The target was a lattice parameter c of 12.6558 Å for CoPd (R-3m), with a tolerance of 0.0100 Å, and the setting to find was the pressure. All runs used PBEsol in GPAW. I was limited to runs at 0, 3, 6, 9 and 12 GPa, so no intermediate settings were tried.

The starting point was 0 GPa, and the run there gave 12.7092 Å. Since pressure usually shortens the lattice parameters and the current value was too high, the next run went to 3 GPa. That run gave 12.6512 Å. That was within the tolerance of the target, so the search stopped there.